The search covers 10 crystals that contain tungsten, with the goal of a formation energy of -0.4504 eV/atom within 0.1000 eV/atom. One candidate at a time is calculated with PBEsol, run in Quantum ESPRESSO.

The table below gives the mean nearest-neighbour distance of each candidate, taken from earlier calculations.

\begin{tabular}{lr}
\hline
candidate & mean nearest-neighbour distance (Å) \\
\hline
WO3 (ReO3 type) & 1.904 \\
ZrTi2WC4 (R-3m) & 2.181 \\
Ba2WMoO8 (I-4) & 1.941 \\
NbW7C8 (Fm-3m) & 2.171 \\
W7Mo (Pm-3) & 2.587 \\
Ti2VWO8 (Pmmm) & 1.941 \\
TaWC (P3m1) & 2.134 \\
TaW2O8 (Amm2) & 1.903 \\
IrWO4 (P-42\_1m) & 1.951 \\
AlCoIrW (P4mm) & 2.519 \\
\hline
\end{tabular}

Previous work on crystals that contain tungsten indicates that a larger mean nearest-neighbour distance usually accompanies a higher formation energy. This relation helps decide which candidate to try next. The first candidate is WO3, and its formation energy comes out as -2.1635 eV/atom. The result lies below the target, so the next choice is ZrTi2WC4, with a larger mean nearest-neighbour distance of 2.181 Å. This gives -0.6844 eV/atom. The value is below the target. The next candidate therefore has a larger mean nearest-neighbour distance: AlCoIrW, at 2.519 Å, gives -0.4361 eV/atom. This is the crystal the search was looking for, so no further candidates need to be checked.